Problem: find the pressure for which the calculated change in volume per atom of La2PdO4 (I4/mmm) lies within 0.2 % of -3.9 %. Method: r2SCAN, in VASP. Only the following settings are available for runs: 2, 4, 6 and 8 GPa.

A first calculation at 4 GPa yields -2.8 %. Too high, but a single point says nothing about the slope. We therefore run at 6 GPa, which gives -4.0 %. The value falls within the tolerance, so no further runs are needed. In all, the search took two runs.